Tuning the lattice parameter a of GeSe2 (I-42d) by pressure

Using the unnamed code with r2SCAN, we searched for the pressure that brought the lattice parameter a of GeSe2 (I-42d) to 5.262 Å, within a tolerance of 0.030 Å. Only the settings 0, 2, 4, 6 and 8 GPa were available for the calculations.

The starting point was 2 GPa, with a result of 5.615 Å. The result was too high, so the next setting was taken on the side indicated by the relation that pressure usually shortens the lattice parameters. 4 GPa was then calculated, giving 5.396 Å. Drawing a straight line through the last two points gave an estimate of about 5.2 GPa. The nearest available setting was 6 GPa, which gave 5.274 Å. The result was accordingly accepted as matching the target of 5.262 Å, and the search was stopped.